The question here is which of 13 sheets that contain tungsten has a minimum direct gap of 0.97 eV, within 0.05 eV. The minimum direct gap was calculated with r2SCAN+D3(BJ) in the unnamed code, for one candidate at a time.

Below, the candidates are listed together with their mean nearest-neighbour distance from earlier calculations.

```json
[
  {"candidate": "WTeSe", "form": "3 layers", "mean nearest-neighbour distance (Å)": 2.6002},
  {"candidate": "WMoTe4", "form": "3 layers", "mean nearest-neighbour distance (Å)": 2.7191},
  {"candidate": "W2MoSeS5", "form": "single layer", "mean nearest-neighbour distance (Å)": 2.4145},
  {"candidate": "W2Mo3Se7S3", "form": "single layer", "mean nearest-neighbour distance (Å)": 2.4665},
  {"candidate": "WMoTe2S2", "form": "single layer", "mean nearest-neighbour distance (Å)": 2.5068},
  {"candidate": "WMoSe2S2", "form": "5 layers", "mean nearest-neighbour distance (Å)": 2.4421},
  {"candidate": "W2TeS3", "form": "single layer", "mean nearest-neighbour distance (Å)": 2.4538},
  {"candidate": "WMoO4", "form": "single layer", "mean nearest-neighbour distance (Å)": 2.0185},
  {"candidate": "WS2", "form": "2 layers", "mean nearest-neighbour distance (Å)": 2.4051},
  {"candidate": "Cu2WS4", "form": "2 layers", "mean nearest-neighbour distance (Å)": 2.2505},
  {"candidate": "WMoSe3S", "form": "4 layers", "mean nearest-neighbour distance (Å)": 2.4665},
  {"candidate": "HfW2O8", "form": "2 layers", "mean nearest-neighbour distance (Å)": 1.7894},
  {"candidate": "WSeS", "form": "4 layers", "mean nearest-neighbour distance (Å)": 2.4427}
]
```

For sheets that contain tungsten, earlier results indicate that the minimum direct gap is mostly smaller where the mean nearest-neighbour distance is larger. The choice of candidates follows this trend.

We started with WMoSe2S2, which gives 1.47 eV. This is too high, so the next candidate should have a larger mean nearest-neighbour distance. We chose WTeSe, with a mean nearest-neighbour distance of 2.6002 Å, which gives 0.28 eV. From the last two results, a straight line suggests a mean nearest-neighbour distance of about 2.5085 Å. The nearest candidate still available is WMoTe2S2, with 2.5068 Å, and its result is 1.25 eV. We ended the search at this point. Both the values obtained so far and the rule used to pick candidates indicate that the wanted crystal should have a mean nearest-neighbour distance between 2.5068 Å and 2.6002 Å. No candidate left untried lies in this window. The nearest value came from WMoTe2S2 (1.25 eV).